The objective is a minimum direct gap of 2.71 eV for AlAs (zinc blende), to within 0.02 eV, by adjusting the biaxial strain in the (001) plane. Each run is an r2SCAN calculation in VASP 6.6.1. Calculations are available only at the following settings: -1.5, -0.75, 0, +0.75 and +1.5 %.

The search begins at 0 %, which gives 2.64 eV. The result lies below the target. To establish the direction, a second run is carried out at +1.5 %, which yields 2.40 eV. From a straight line through the previous two points, the target should be reached at roughly -0.44 %. The next run, at -0.75 %, gives 2.68 eV. Moving in the same direction, a run is made at -1.5 %, since the previous step fell short. It gives 2.72 eV. This is within the tolerance of the target, and the search ends. If interpolated between the runs, exactly 2.71 eV would correspond to approximately -1.312 %.